To find which of 15 crystals of four elements has a minimum direct gap within 0.090 eV of 0.599 eV, I calculated the candidates in turn with PBE, using Quantum ESPRESSO 7.5.

The table below lists the mean nearest-neighbour distance of each candidate, which I took from earlier calculations.

```
candidate,mean nearest-neighbour distance (Å)
Ba2ZrSnO6 (Fm-3m),2.273
Si2GeSnO8 (Pm),1.851
MgCdSeS (Pmm2),2.535
AlGa2As2P (I-4m2),2.439
Sc2AlInN4 (C2/m),2.175
YAlGa2N4 (P-42m),1.991
Sc2GaInO6 (P-6m2),2.053
SrCaTi2O6 (P4mm),2.021
Hf2NiPtGe2 (P-4m2),2.583
Li2Co3SbO8 (R-3m),1.947
Zn3Cd4Te6Se (R3m),2.719
NaHfCuN2 (P-4m2),2.223
La2ZrPbO6 (R-3),2.217
LiLaTi2O6 (I-42m),2.059
Pb5Te3SeS (I4mm),3.076
```

For crystals of four elements, previous results suggest that a larger mean nearest-neighbour distance tends to mean a smaller minimum direct gap, and I picked candidates accordingly.

First up was Zn3Cd4Te6Se, at 0.443 eV.

As the last result was too low, the search moved to a smaller mean nearest-neighbour distance and took Hf2NiPtGe2 (2.583 Å), giving 0.607 eV.

So this one fits, and I did not need to look further.